The task is to find which of 12 crystals of space group P2/m has a density of 5.2 g/cm³, within 0.3 g/cm³. We calculate the density one candidate at a time with r2SCAN in the unnamed code.

The mean atomic mass is known beforehand for each candidate:

<table>
<tr><th>candidate</th><th>mean atomic mass (u)</th></tr>
<tr><td>TaNb2N3</td><td>68.13</td></tr>
<tr><td>Hf4Si3Ge</td><td>108.86</td></tr>
<tr><td>BaMgCd4Sb4</td><td>109.83</td></tr>
<tr><td>TaNbSe5</td><td>95.53</td></tr>
<tr><td>Ti3VO8</td><td>26.88</td></tr>
<tr><td>Nb3Ag</td><td>96.65</td></tr>
<tr><td>Zr2HfN3</td><td>67.16</td></tr>
<tr><td>In4Ni7Au</td><td>88.93</td></tr>
<tr><td>LiLaZrTiO6</td><td>38.09</td></tr>
<tr><td>Si3Ge</td><td>39.22</td></tr>
<tr><td>ZrVMo2</td><td>83.52</td></tr>
<tr><td>Ta5Nb</td><td>166.28</td></tr>
</table>

For crystals of space group P2/m, earlier results link a higher mean atomic mass to a higher density in most cases, and the search follows this trend. The first calculation, for Nb3Ag, returns a density of 9.0 g/cm³. Too high. The next choice is Zr2HfN3, with a lower mean atomic mass of 67.16 u, and it returns 9.4 g/cm³. Zr2HfN3 breaks the rule of thumb and moves the value away from the target. Other factors besides mean atomic mass clearly matter, so the search proceeds. To bring the value down, we pick a crystal with a lower mean atomic mass, Ti3VO8 at 26.88 u. It gives 4.3 g/cm³. A linear estimate places the target at about 33.99 u in mean atomic mass, so we run LiLaZrTiO6, whose mean atomic mass of 38.09 u is nearest. The result is 5.1 g/cm³. This crystal satisfies the target of 5.2 g/cm³ within the tolerance, and the search closes after four runs.